Which of 12 crystals that contain tantalum has a maximum zone-centre phonon frequency without LO shift of 280.61 cm⁻¹, within 30.00 cm⁻¹? To answer this, we calculate the maximum zone-centre phonon frequency without LO shift with PBEsol in the unnamed code, one candidate at a time.

The table below gives the known mean atomic mass of each candidate.

```
candidate    structure  mean atomic mass (u)
Ta2VN3             P-6                    76
LaTa3O9           Pnma                    64
TaMoN           P4/nmm                    97
MgTiTa2O8           P2                    47
Ta6NbC7           Immm                    90
TaCo2      cubic Laves                   100
TiTaW2            P4mm                   149
Ta2NbCN2         P-6m2                    82
Ta3W             Fm-3m                   182
Ta2CdMo        Heusler                   143
Zr2Ta2ReW         C2/m                   152
Hf3Ta5N8          Amm2                    97
```

Earlier results for crystals that contain tantalum show that those with a higher mean atomic mass mostly have a lower maximum zone-centre phonon frequency without LO shift, and this guides the choice of candidates.

Our first choice is TaMoN, and its maximum zone-centre phonon frequency without LO shift turns out to be 601.86 cm⁻¹. Too high. TiTaW2, with a higher mean atomic mass of 149 u, comes next. It yields 280.56 cm⁻¹. With this result the search ends: this crystal is the one that was looked for.